# Worked exercise: screening point defects in crystals that contain gallium for a given substitution energy

The target was a substitution energy of 3.12 eV, with a tolerance of 0.20 eV, and the candidates were 13 point defects in crystals that contain gallium. Each run used PET-OMat-S in UPET 0.3.1 and covered a single candidate.

The distance to the site's neighbours of each candidate was already known from earlier calculations and is listed below.

<table>
<tr><th>candidate</th><th>crystal structure</th><th>defect</th><th>mean distance to neighbours (Å)</th></tr>
<tr><td>AlGa2AsP2</td><td>P3m1</td><td>Se-doped, cell of 24 atoms</td><td>2.55</td></tr>
<tr><td>Ga2NiS4</td><td>–</td><td>Sn-doped, sheet, cell of 28 atoms</td><td>2.53</td></tr>
<tr><td>Al2GaInSb4</td><td>Pm</td><td>Ge-doped, cell of 32 atoms</td><td>2.74</td></tr>
<tr><td>Al2GaInN4</td><td>P-42m</td><td>Zn-doped, cell of 32 atoms</td><td>2.07</td></tr>
<tr><td>Al3GaSb4</td><td>R3m</td><td>Hg-doped, cell of 32 atoms</td><td>2.78</td></tr>
<tr><td>GaCuSeS</td><td>I2_12_12_1</td><td>Zn-doped, cell of 32 atoms</td><td>2.41</td></tr>
<tr><td>Th2Ga</td><td>I4/mcm</td><td>Si-doped, cell of 24 atoms</td><td>3.11</td></tr>
<tr><td>GaCuSe2</td><td>I-42d</td><td>Mg-doped, −1.6% biaxial strain in the (001) plane, cell of 32 atoms</td><td>2.54</td></tr>
<tr><td>GaIn2AsP2</td><td>P3m1</td><td>Hg-doped, cell of 36 atoms</td><td>2.57</td></tr>
<tr><td>Sc5GaN6</td><td>P4/mmm</td><td>Ca-doped, cell of 48 atoms</td><td>2.36</td></tr>
<tr><td>Al2GaN3</td><td>Cmc2_1</td><td>C-doped, cell of 36 atoms</td><td>1.94</td></tr>
<tr><td>GaInP2</td><td>P-4m2</td><td>S-doped, cell of 32 atoms</td><td>2.58</td></tr>
<tr><td>AlGa4B3N8</td><td>Pmm2</td><td>Cd-doped, cell of 32 atoms</td><td>2.11</td></tr>
</table>

Earlier data on point defects in crystals that contain gallium showed a larger distance to the site's neighbours mostly paired with a lower substitution energy. The next candidate was chosen with this in mind.

For the first candidate, Zn-doped Al2GaInN4, the calculation gave 3.54 eV.

Being too high, the result led to the choice of Ca-doped Sc5GaN6, a crystal with a larger distance to the site's neighbours of 2.36 Å, which yielded 3.12 eV.

The value was close enough to 3.12 eV, and the search stopped with this crystal.